Among 10 crystals of space group Ia-3, the one with a mean nearest-neighbour distance of 2.8646 Å, within 0.0200 Å, is sought. The mean nearest-neighbour distance is calculated with MACE-MPA-0 in MACE for one candidate at a time.

The mean atomic mass of each candidate is already known and is listed in the following table.

| candidate | mean atomic mass (u) |
|---|---|
| In2Se3 | 93 |
| C | 12 |
| Hg3P2 | 133 |
| Zn3P2 | 52 |
| La2O3 | 65 |
| Be3P2 | 18 |
| Gd2O3 | 72 |
| Sn | 119 |
| In2S3 | 65 |
| In2O3 | 56 |

In earlier results for crystals of space group Ia-3, the mean nearest-neighbour distance is mostly larger when the mean atomic mass is higher. The selection of candidates is based on this.

As the first candidate, La2O3 is calculated, and its mean nearest-neighbour distance comes out as 2.4246 Å. A higher mean atomic mass is sought in the next candidate because the last result lies below the target. This leads to Sn, with 119 u, which gives 2.8733 Å. With this result inside the tolerance, the crystal is identified as the one sought, after two runs.